## Finding a crystal with a given volume per atom among crystals that contain aluminium

The question is which of 11 crystals that contain aluminium has a volume per atom of 24.9 Å³, within 0.5 Å³. The volume per atom is calculated for one candidate at a time, with PBE+U in VASP 6.6.1.

The table below lists the mean atomic mass of each candidate. These values are already known.

```
candidate    structure  mean atomic mass (u)
Tb2AlFeO6       P2_1/c                  49.7
BaMn2Al2O6       I-42m                  36.1
AlNiAgF6          P321                  34.2
Eu4HfAl15         R-3m                  59.6
Gd3AlFe2Ge2       Cmcm                  94.5
Gd2Ho4AlNi2       Immm                 124.3
AlFe3B6O15          R3                  20.0
Zn4CrAlO7     P6_3/mmc                  34.8
BaAlCoF7          C2/c                  35.6
EuAl2Ga2O7        C2/c                  38.1
Eu3Al2As4         C2/c                  89.9
```

We use a rule from earlier results for crystals that contain aluminium. In these crystals, the volume per atom mostly rises with the mean atomic mass. So a higher mean atomic mass points to a larger volume per atom. The first candidate is Gd3AlFe2Ge2. Its volume per atom comes out at 20.6 Å³. The result is too low. The search moves to a higher mean atomic mass. The next candidate is Gd2Ho4AlNi2, at 124.3 u. It yields 24.8 Å³. The result lies within the tolerance. So this is the crystal sought.